At which biaxial strain in the (001) plane does the mean nearest-neighbour distance of Sn4Te2Se3S2O (Pm) reach 2.611 Å, within 0.001 Å? We answer this with rev-vdW-DF2 calculations in VASP. We can run the calculations only at 0, +0.8, +1.6 and +2.4 %.

Starting at 0 %, we obtain 2.598 Å. So far the result is too low. We know that stretching a crystal usually moves its atoms apart, so the next run uses +1.6 % and gives 2.611 Å. The result falls within the tolerance, and we stop after two runs.